## Search over biaxial strain in the (001) plane for a target volume per atom of NaNb4O5F (P4/mmm)

It is to be determined at which biaxial strain in the (001) plane the volume per atom of NaNb4O5F (P4/mmm) is 12.816 Å³, with a tolerance of 0.040 Å³. r2SCAN calculations in VASP are used for this. The runs are limited to -2, -1, 0, +1 and +2 %, and no other settings can be calculated.

A first run was made at +2 %, giving 13.300 Å³.
The result so far is too high. Given that stretching a crystal usually gives it more volume, the appropriate next setting is 0 %, and the value obtained with it is 12.921 Å³.
A straight line through the last two runs reaches the target at about −0.6 %. The nearest available setting, −1 %, was run next and gave 12.734 Å³.
The search is concluded without a suitable setting being found. The target, 12.816 Å³, falls between the results for −1 % and 0 %, but both lie outside the tolerance. The best result is 12.734 Å³, obtained with −1 %, and the target would be reached at about −0.6 % by linear interpolation.